CaMg2CdSe4 (Cm): the biaxial strain in the (001) plane needed for a wanted band gap

Using GLLB-SC in GPAW, I look for the biaxial strain in the (001) plane at which CaMg2CdSe4 (Cm) reaches a band gap of 3.652 eV, within 0.020 eV. Structures had been relaxed with r2SCAN prior to these runs. The settings I can compute are limited to 0, +1, +2 and +3 %.

I start at 0 % and obtain 3.704 eV. My first run used the setting at one end of the range, and its result came out too high. That leaves only settings on one side, so I ran +2 % next, which gives 3.523 eV.

From a straight line through the last two points, the target lies at roughly +0.6 %. I use +1 % and get 3.640 eV. The value is close enough to 3.652 eV, so I end the search after three runs.

Below are the runs described above, listed from first to last.

```
strain (%)  band gap (eV)
0                   3.704
2                   3.523
1                   3.640
```